Task: find, among 13 elemental crystals, a crystal whose Fermi velocity is 13.1 ×10⁵ m/s (tolerance 0.5 ×10⁵ m/s). Method: LDA, program: Quantum ESPRESSO, one candidate per run. For each candidate, the volume per atom is already available from previous calculations:

| candidate | structure | volume per atom (Å³) |
|---|---|---|
| Co | hcp | 10.000 |
| Sn | I4_1/amd | 26.047 |
| Ni | I4/mmm | 10.133 |
| Se | C2/m | 21.347 |
| Mo | bcc | 15.040 |
| Ta | hcp | 17.637 |
| In | bcc | 24.391 |
| Zr | hcp | 21.787 |
| Ir | hcp | 13.875 |
| Te | Pm-3m | 30.695 |
| Cd | hcp | 19.906 |
| Cu | R-3m | 10.896 |
| Ta | fcc | 17.740 |

Earlier results for elemental crystals show that those with a larger volume per atom mostly have a higher Fermi velocity. This guides the choice of the next candidate.

The search begins with Se, which gives 6.3 ×10⁵ m/s. The value is below the target. The next candidate, Te, has a larger volume per atom of 30.695 Å³ and yields 16.3 ×10⁵ m/s. A line through the last two points meets the target at a volume per atom of about 27.704 Å³. Sn, with 26.047 Å³, lies closest and yields 13.1 ×10⁵ m/s. The result is within the tolerance, so this is the crystal that was looked for.